This section looks for a crystal among 10 crystals of three elements whose effective electron mass is 0.383 mₑ, within 0.040 mₑ. Candidates are calculated one after another with PBE+D3(BJ) in VASP.

Each candidate's band gap comes from earlier calculations and is shown in the following table.

```
candidate         band gap (eV)
Si2CO2 (I-4m2)            2.693
Sc2H3Br3 (R32)            1.857
SnPbCl6 (R3)              2.608
Pb2I3Br (P3m1)            2.212
ZnSnS2 (Cm)               1.082
Ca4PI5 (I4/mmm)           1.984
Al2SeS (P2_1/m)           1.488
Zn3Pb5O8 (P4mm)           0.442
Ga2TeSe (P6_3mc)          0.339
BiSbBr6 (C2)              2.285
```

The choice of candidates follows a pattern seen in earlier results for crystals of three elements: a larger band gap mostly comes with a larger effective electron mass.

A first calculation for SnPbCl6 yields an effective electron mass of 1.396 mₑ.

That is too high, so a crystal with a smaller band gap comes next: Zn3Pb5O8, with 0.442 eV. It gives 0.388 mₑ.

This crystal is the one that was looked for, found after two runs.